Aim: among 12 crystals that contain nitrogen, find one with a mean nearest-neighbour distance of 2.0360 Å, within 0.0200 Å. Candidates are calculated one by one with PBE in VASP 6.6.1. The mean atomic mass of each candidate is already known:

| candidate | structure | mean atomic mass (u) |
|---|---|---|
| NbNO | C2/m | 40.97 |
| Al3InN4 | P3m1 | 31.47 |
| Si5Ge7N16 | P1 | 31.18 |
| Al3WN4 | P-6m2 | 40.10 |
| Zr3BiN | Cmcm | 99.33 |
| Al5InN6 | P2/m | 27.81 |
| YScInN3 | Imm2 | 48.45 |
| NbCr2WN2 | P4/nmm | 68.13 |
| Hf2TiN3 | I4/mmm | 74.48 |
| GaIn2N3 | Cmc2_1 | 56.90 |
| Zr7C3N4 | C2/m | 52.19 |
| ZrZn4Si2GeN8 | P1 | 37.10 |

For crystals that contain nitrogen, earlier results suggest that the mean nearest-neighbour distance is mostly larger where the mean atomic mass is higher, so the choice follows the mean atomic mass.

First candidate: Si5Ge7N16, with a mean nearest-neighbour distance of 1.7695 Å.

To go up, the next choice is GaIn2N3, whose mean atomic mass of 56.90 u is higher. It gives 2.0431 Å.

The result meets the target of 2.0360 Å, which ends the search with this crystal.